Which of these 9 crystals of 5 elements comes to an effective electron mass of 0.62 mₑ within 0.03 mₑ? Candidates are taken one at a time, with PBE calculations in VASP. For each candidate, the band gap from previous calculations is listed below.

| candidate | band gap (eV) |
|---|---|
| SrLi8CdB4O12 (P2/m) | 3.56 |
| AlGa2In2As2P3 (Cm) | 0.66 |
| Sc2Al2GaInN6 (C2) | 1.75 |
| SrLi2TaNbO7 (I4mm) | 1.61 |
| MgZn3Si2Ge2N8 (P1) | 2.72 |
| CsRbSnBr4Cl2 (I-4m2) | 1.56 |
| CsKLaAgCl6 (F-43m) | 3.46 |
| MgZnCdHgSe4 (Aem2) | 0.62 |
| ZrHfTiGeO8 (I-4) | 3.13 |

Previous results suggest that, for crystals of 5 elements, the effective electron mass is mostly larger where the band gap is larger. Candidates are picked with this in mind.

1. The first candidate is MgZn3Si2Ge2N8, and its effective electron mass comes out as 0.26 mₑ.
2. Since that is too low, CsKLaAgCl6 is run next for its larger band gap (3.46 eV). It gives 0.63 mₑ.

That is the one. Two runs in all.